### Finding the strain along [0001] under uniaxial stress at which TiCoSi (P-62m) reaches a given density of states near the Fermi level

In this exercise we look for the strain along [0001] under uniaxial stress at which TiCoSi (P-62m) has a density of states near the Fermi level of 0.69 states/eV per atom, within 0.01 states/eV per atom. The calculations are done with optB88-vdW in VASP 6.6.1. We start from structures that had already been relaxed with PBEsol. Only the settings -1.5, -0.75, 0, +0.75 and +1.5 % are open to calculation, so the search proceeds over this list alone.

At 0 %, the starting point, the result is 0.74 states/eV per atom. Because the value is too high and one point fixes no direction, we take a second point at −1.5 %, where we find 0.81 states/eV per atom.

A straight line through the last two runs reaches the target at about +1.07 %. The nearest available setting is +0.75 %, and it gives 0.71 states/eV per atom. Drawing a straight line through the last two results, we expect the target near +1.20 %. We therefore run at +1.5 %, the closest setting available, and obtain 0.69 states/eV per atom. This is within the tolerance of the target, so the search ends here.